Task: among 12 crystals that contain sodium, identify one whose band gap is 5.2 eV to within 0.2 eV. The band gap is obtained with LDA calculations in Quantum ESPRESSO, one crystal at a time.

For reference, earlier calculations provide the mean nearest-neighbour distance of every candidate:

```
candidate           mean nearest-neighbour distance (Å)
NaTaSO2 (P4/mmm)                                   2.21
Na3LiO2 (Pn-3m)                                    2.28
NaSbTe2 (R-3m)                                     3.07
Na2MoO4 (spinel)                                   1.93
Na2Zn3Te4 (P-43m)                                  2.73
Na4SeSO8 (F222)                                    1.77
NaAlSi (P4/nmm)                                    2.71
NaLi3S2 (Fd-3m)                                    2.39
NaZrNbPbO6 (F-43m)                                 2.15
Na2CdSe2O6 (R-3m)                                  1.87
KNa2BN2 (I4/mmm)                                   1.95
Na2SO4 (Fddd)                                      1.71
```

We are guided by earlier results for crystals that contain sodium: where the mean nearest-neighbour distance is larger, the band gap is mostly smaller.

Candidate 1 is NaTaSO2, with a band gap of 1.3 eV. The value is too low. Moving to a smaller mean nearest-neighbour distance, Na2SO4 (1.71 Å) gives 5.3 eV. We have found the crystal matching 5.2 eV, after two runs.